**Finding a target estimated Vickers hardness among crystals that contain antimony**

Among 13 crystals that contain antimony, which one has an estimated Vickers hardness of 3.6 GPa (within 0.1 GPa)? We compute candidates singly with PBEsol in VASP 6.6.1.

From earlier calculations we already know the bulk modulus of every candidate. The table collects these values.

```
candidate,structure,bulk modulus (GPa)
Al2GaSb2As,Imm2,57.77
AlIn2SbAs2,Cm,54.60
Al3In3SbAs4P,Cm,63.14
In3BSb4,P-43m,51.58
Al2GaSb2As,I-4m2,58.44
In3SbP2,P3m1,55.61
In3SbAsP,Imm2,53.40
GaIn3Sb3P,Pm,48.26
Ga4SbP3,P-43m,73.48
AlGa2In3Sb6,C222,46.73
AlGa2InSb4,P-42m,48.75
AlGa2SbP2,Cm,72.13
AlGa2InSb3P,Pm,53.85
```

For crystals that contain antimony, earlier results link a higher bulk modulus mostly to a higher estimated Vickers hardness. We pick candidates with this in mind. First we compute AlGa2InSb3P and find an estimated Vickers hardness of 4.1 GPa. That is too high, so we take a crystal with a lower bulk modulus: AlGa2InSb4, with 48.75 GPa. It gives 3.9 GPa. Too high, so we turn to a lower bulk modulus and pick AlGa2In3Sb6 (46.73 GPa). The result is 3.6 GPa. This meets the target 3.6 GPa, so this crystal is the one we look for. The search ends after three runs.